The runs below search 16 crystals of two elements for one whose minimum direct gap is 5.664 eV, allowing 0.200 eV either way. Each run covers one candidate and uses G0W0@HSE06 in VASP. The crystal structures had been relaxed with HSE06 before these calculations were made.

The table below lists the mean atomic mass of each candidate, which was known before the search began.

```json
[
  {"candidate": "ZnS (zinc blende)", "mean atomic mass (u)": 48.7},
  {"candidate": "Ga2O3 (R-3c)", "mean atomic mass (u)": 37.5},
  {"candidate": "GeS2 (P4_12_12)", "mean atomic mass (u)": 45.6},
  {"candidate": "GeTe2 (P4_12_12)", "mean atomic mass (u)": 109.3},
  {"candidate": "ZnS (P6_3mc)", "mean atomic mass (u)": 48.7},
  {"candidate": "SnO2 (rutile)", "mean atomic mass (u)": 50.2},
  {"candidate": "ZnTe (P6_422)", "mean atomic mass (u)": 96.5},
  {"candidate": "Al2Ru (Fddd)", "mean atomic mass (u)": 51.7},
  {"candidate": "GeSe2 (I-42d)", "mean atomic mass (u)": 76.9},
  {"candidate": "GaN (wurtzite)", "mean atomic mass (u)": 41.9},
  {"candidate": "SnO2 (Fd-3m)", "mean atomic mass (u)": 50.2},
  {"candidate": "YN (rock salt)", "mean atomic mass (u)": 51.5},
  {"candidate": "Al2O3 (R-3c)", "mean atomic mass (u)": 20.4},
  {"candidate": "CdSe (zinc blende)", "mean atomic mass (u)": 95.7},
  {"candidate": "ZnS (wurtzite)", "mean atomic mass (u)": 48.7},
  {"candidate": "In2O3 (R-3c)", "mean atomic mass (u)": 55.5}
]
```

Within crystals of two elements, previous results show an opposite trend between the two properties: as the mean atomic mass increases, the minimum direct gap mostly decreases. The next candidate is chosen with this in mind.

1. SnO2 (rutile) is calculated first, with a result of 3.548 eV.
2. That is below the target. The next candidate therefore has a lower mean atomic mass: Al2O3, at 20.4 u, which gives 9.688 eV.
3. A linear estimate from the last two results places the target near a mean atomic mass of 39.9 u. The closest remaining candidate is GaN, at 41.9 u. It gives 3.762 eV.
4. Drawing a straight line through the last two points gives a mean atomic mass of roughly 35.0 u for the target, and the nearest remaining candidate, Ga2O3 (37.5 u), yields 5.716 eV.

With this result the search is complete. It took four runs in total.